The task is to find, among 8 crystals of space group Pna2_1 that contain oxygen, one with a formation energy of −2.907 eV/atom, within 0.040 eV/atom. Candidates are calculated one by one with PBEsol in Quantum ESPRESSO.

The mean atomic mass of each candidate is already known:

| candidate | mean atomic mass (u) |
|---|---|
| NbPO4 | 31 |
| LiNbO3 | 30 |
| CsAlSiO4 | 36 |
| NbAsO4 | 39 |
| SbO2 | 51 |
| SiO2 | 20 |
| AlCuO2 | 31 |
| LiGaO2 | 27 |

Among crystals of space group Pna2_1 that contain oxygen, earlier results link the two properties. When the mean atomic mass is higher, the formation energy is mostly higher. The choice follows this.

1. First candidate: NbAsO4, giving −2.071 eV/atom.
2. The result is above the target. So the next pick is LiGaO2, with a lower mean atomic mass of 27 u. It gives −2.075 eV/atom.
3. Since the result is too high, the next candidate has a lower mean atomic mass. This is SiO2, with 20 u. Its result: −2.879 eV/atom.

That is close enough to −2.907 eV/atom. This crystal is the answer.